Using PBE in GPAW, the Fermi velocity is calculated for candidates from 14 crystals that contain antimony in turn until one lies within 0.300 ×10⁵ m/s of 7.220 ×10⁵ m/s. Earlier calculations give the mean nearest-neighbour distance for every candidate, as shown in the following table.

| candidate | mean nearest-neighbour distance (Å) |
|---|---|
| Cd2SbCl (P3m1) | 2.7934 |
| InCuAuSb (P3m1) | 2.7175 |
| GaBSbAs (P3m1) | 2.2924 |
| NiSb (zinc blende) | 2.4679 |
| InSb (C2/m) | 3.2813 |
| BiSb (CsCl type) | 3.3697 |
| HgSbSe2 (R-3m) | 2.9516 |
| AlSb (rock salt) | 2.8750 |
| B2SbN (P3m1) | 1.7920 |
| AlSb (Pmmn) | 2.8664 |
| NiSb (rock salt) | 2.6281 |
| B2SbN (P-4m2) | 1.8752 |
| CuSbTe2 (R-3m) | 2.8958 |
| SbBrO2 (P4/mmm) | 2.1411 |

Earlier results for crystals that contain antimony show that those with a larger mean nearest-neighbour distance mostly have a higher Fermi velocity. This guides the choice of the next candidate. For the first candidate, CuSbTe2, the Fermi velocity comes out as 7.927 ×10⁵ m/s. Above target. Next is Cd2SbCl, chosen for its smaller mean nearest-neighbour distance (2.7934 Å), with the result 4.208 ×10⁵ m/s. On a linear estimate, the target corresponds to a mean nearest-neighbour distance of about 2.8763 Å. Among the candidates not yet tried, AlSb (rock salt) is closest with 2.8750 Å. Its result is 8.795 ×10⁵ m/s. To bring the value down, AlSb (Pmmn) is calculated next, with a smaller mean nearest-neighbour distance of 2.8664 Å. It yields 7.215 ×10⁵ m/s. This crystal is the one that was looked for, and the search ends here.